Using r2SCAN in VASP 6.6.1, we look for the biaxial strain in the (0001) plane that brings the mean nearest-neighbour distance of Hf3TiNb2N6 (P-3m1) to 2.2217 Å, with a tolerance of 0.0010 Å. The available settings are limited to -0.75, 0, +0.75 and +1.5 %.

Our first try is at 0 %, which gives 2.2080 Å. Our current value is too low, and stretching a crystal usually moves its atoms apart. The search therefore moves to +0.75 %, which gives 2.2150 Å. Drawing a straight line through the last two results, we expect the target near +1.47 %. We take the closest available setting, +1.5 %, and get 2.2222 Å. The result falls within the tolerance, so the search is finished after three runs.